Matching a required gap between filled and empty levels within nitrogen-doped crystals that contain oxygen

Using PBEsol in the unnamed plane-wave code, we calculate the gap between filled and empty levels of 13 nitrogen-doped crystals that contain oxygen in sequence until one reaches 0.761 eV within 0.030 eV.

The candidates and their change in volume per atom, as obtained in earlier calculations, are:

\begin{tabular}{lrrr}
\hline
candidate & crystal structure & defect & change in volume (\%) \\
\hline
TiNiO3 & R-3 & N-doped, cell of 40 atoms & -0.36 \\
BiSeO & I4/mmm & N-doped, cell of 30 atoms & 0.65 \\
WPbO4 & I4\_1/a & N-doped, cell of 24 atoms & -1.78 \\
ZnSiO3 & Imm2 & N-doped, cell of 50 atoms & 0.35 \\
MgZn3O4 & P-4m2 & N-doped, cell of 32 atoms & -0.11 \\
HfGeO4 & I4\_1/a & N-doped, cell of 24 atoms & 0.84 \\
YPO4 & I4\_1/amd & N-doped, cell of 36 atoms & 0.63 \\
K3NbO8 & I-42m & N-doped, cell of 24 atoms & 1.41 \\
ZrTi2Pb3O9 & Pmm2 & N-doped, cell of 30 atoms & -0.05 \\
ZrHfGe2O8 & I-4 & N-doped, cell of 24 atoms & 0.83 \\
Zn4SiSnO8 & F-43m & N-doped, cell of 56 atoms & 0.01 \\
MgVO3 & Cmcm & N-doped, cell of 40 atoms & 0.01 \\
In2O3 & Ia-3 & N-doped, cell of 40 atoms & 0.36 \\
\hline
\end{tabular}

Guided by earlier results for nitrogen-doped crystals that contain oxygen, in which the gap between filled and empty levels is mostly larger where the change in volume per atom is larger, the search proceeds accordingly.

1. We start with N-doped TiNiO3, which gives 0.139 eV.
2. To raise the result, the search moves to a larger change in volume per atom with N-doped ZrHfGe2O8 (0.83 %), which gives 0.762 eV.

After two runs, this crystal is identified as the one sought.